Which of these 9 crystals that contain hafnium has a shear modulus of 29.51 GPa, within 5.00 GPa? We calculate the shear modulus one candidate at a time, using PET-OMat-S in UPET 0.3.1. Earlier runs already give the volume per atom for all candidates. See the table.

| candidate | structure | volume per atom (Å³) |
|---|---|---|
| MgHfOs2C4 | P4mm | 12.2 |
| HfTa2NbN4 | Pmm2 | 11.2 |
| Zr2HfTi4TaSi8 | Cm | 15.9 |
| MgHfAs2 | I-42d | 28.0 |
| Hf2TaNbC2N2 | R3m | 11.6 |
| YHfN2 | P4/mmm | 13.0 |
| SrHfSb2 | R-3m | 30.2 |
| Hf2TiV2N5 | Immm | 10.3 |
| Hf2Ti2CrC5 | R-3m | 10.8 |

Earlier results for crystals that contain hafnium show that a larger volume per atom mostly goes with a lower shear modulus. This guides the choice. First candidate: HfTa2NbN4. Its shear modulus is 207.40 GPa. Too high, so we look for a larger volume per atom. SrHfSb2 has 30.2 Å³. It gives 26.54 GPa. This is the crystal in question, and the search is done.